Identification of a crystal with a specified product of resistivity and mean free path among crystals of space group Immm that contain carbon

The objective was a product of resistivity and mean free path of 8.58 ×10⁻¹⁶ Ω m², within 0.80 ×10⁻¹⁶ Ω m², from one of 11 crystals of space group Immm that contain carbon. Candidates were calculated one after another in VASP 6.6.1 with PBE. The table below records the volume per atom of each candidate, as obtained in earlier calculations.

| candidate | volume per atom (Å³) |
|---|---|
| Zr3CN2 | 12.46 |
| Zr2TiC3 | 12.17 |
| Ti2TaC3 | 10.56 |
| Hf2TaC3 | 12.03 |
| Nb3CN2 | 11.00 |
| TaV2C3 | 9.84 |
| Ta2VC3 | 10.60 |
| Zr2NbC3 | 12.39 |
| Hf3CN2 | 11.97 |
| ZrTi2C3 | 11.20 |
| Ti3CN2 | 9.78 |

Earlier results for crystals of space group Immm that contain carbon showed that those with a larger volume per atom mostly had a larger product of resistivity and mean free path. This trend was used to choose the next candidate. The first candidate was Zr2NbC3, with a product of resistivity and mean free path of 12.75 ×10⁻¹⁶ Ω m². The value was above the target. Hf3CN2 followed, with a smaller volume per atom of 11.97 Å³, and yielded 9.50 ×10⁻¹⁶ Ω m². Since the value exceeded the target, ZrTi2C3 was chosen for its smaller volume per atom of 11.20 Å³. The result was 26.84 ×10⁻¹⁶ Ω m². ZrTi2C3 did not follow the rule of thumb: its result moved away from the target. The volume per atom alone was therefore not decisive, and further candidates were calculated. To bring the value down, a smaller volume per atom was needed. Ti3CN2, at 9.78 Å³, was calculated and returned 8.38 ×10⁻¹⁶ Ω m². This crystal matched the requirement, and the search ended after four runs.